Selecting from crystals that contain chlorine by mean nearest-neighbour distance

Using PW91 in GPAW 26.7.0, we calculate the mean nearest-neighbour distance of 12 crystals that contain chlorine one by one until a value of 2.83 Å, within 0.04 Å, is found.

Each candidate's mean atomic mass is available beforehand and is shown below.

```
candidate  structure  mean atomic mass (u)
Cs2PbCl6       Fm-3m                 76.19
CsCl       CsCl type                 84.18
SrClF         P4/nmm                 47.36
CaClF         P4/nmm                 31.51
Cs2GeCl6       Fm-3m                 61.24
Cs2HfCl6       Fm-3m                 73.00
KCl        rock salt                 37.27
BaClF         P4/nmm                 63.93
CsCl       rock salt                 84.18
Cs2SnCl6       Fm-3m                 66.36
CsKCl2        P4/mmm                 60.73
SnClF         P4/nmm                 57.72
```

Among crystals that contain chlorine, a higher mean atomic mass has mostly gone together with a larger mean nearest-neighbour distance in earlier results, and the choice of candidates is guided by this.

We start with CsCl (CsCl type), which gives 3.62 Å.

Since the result is too high, the next candidate should have a lower mean atomic mass. We choose SrClF, with 47.36 u, and obtain 2.71 Å.

From the last two results, a linear estimate suggests a mean atomic mass of about 52.22 u. We therefore calculate SnClF, whose mean atomic mass of 57.72 u is the closest left, and obtain 2.68 Å.

Contrary to the rule of thumb, SnClF takes the result further from the target. The mean atomic mass evidently does not decide alone, and we continue. Since the result is too low, the next candidate should have a higher mean atomic mass. We choose BaClF, with 63.93 u, and obtain 2.86 Å.

With this result, the crystal sought has been found, after four runs in total.